### Setting the mean nearest-neighbour distance of ScN (rock salt) by biaxial strain in the (001) plane

I ran PBEsol in Quantum ESPRESSO to find the biaxial strain in the (001) plane at which ScN (rock salt) reaches a mean nearest-neighbour distance of 2.2152 Å. The tolerance was 0.0020 Å. The runs are limited to 0, +1.5, +3 and +4.5 %.

The first run, at 0 %, gives 2.2325 Å. Since the first run already used a setting at the end of the range, there was nowhere to go but back. Its value had been too high. I moved to +3 %. That run gives 2.2014 Å. A linear estimate through the last two runs points to about +1.7 %. +1.5 % is the nearest setting available, and it gives 2.2165 Å. That is close enough to the target of 2.2152 Å, and I stopped there.